### Finding the pressure that gives TaNb5N6 (R32) the wanted lattice parameter c

We want the pressure at which TaNb5N6 (R32) has a lattice parameter c of 17.2789 Å, within 0.0070 Å. The calculations for this are done with PET-OMat-S in UPET 0.3.1. One practical point before we go on: calculations can be done only at 0, 3, 6 and 9 GPa.

Our first run is at 0 GPa. It gives 17.3687 Å.
So far the value is too high. Here some physics helps: pressure usually shortens the lattice parameters. Following that, we try 3 GPa and get 17.3235 Å.
The linear estimate from the last two runs is about 6.0 GPa. The closest setting we can use is 6 GPa, which gives 17.2799 Å.
This result is within the tolerance, and we are done after three runs.